Our goal is a crystal with a refractive index at 589 nm with excitons of 2.4, allowing 0.1 either way. There are 8 elemental crystals to choose from, and each calculation, done with HSE06+BSE in VASP 6.6.1, covers one of them. The structures used here were relaxed beforehand with HSE06+D3. From earlier calculations we already know the energy of the first bright exciton of every candidate:

```
candidate  structure  first bright exciton (eV)
Kr               hcp                      6.637
He               fcc                     15.331
Ne               fcc                     10.676
Ar               fcc                      7.663
N               Immm                      7.638
S             P3_221                      3.001
Kr               fcc                      6.560
Kr               bcc                      6.608
```

Among elemental crystals, a higher energy of the first bright exciton has mostly gone with a lower refractive index at 589 nm with excitons in earlier results, which tells us where to look.

The first candidate is Kr (bcc). Its refractive index at 589 nm with excitons comes out as 1.5. This is too low, so a crystal with a lower energy of the first bright exciton is chosen next: S, with an energy of the first bright exciton of 3.001 eV. It gives 2.6. Since the result exceeds the target, the next candidate has a higher energy of the first bright exciton. This is Kr (fcc) (6.560 eV), which gives 1.5. At this point the exercise has a clear outcome. Following the rule, the wanted crystal should have an energy of the first bright exciton from 3.001 eV to 6.560 eV, but no untried candidate lies in that interval. Of the crystals we did compute, S came nearest, with 2.6. In all, the search took three runs.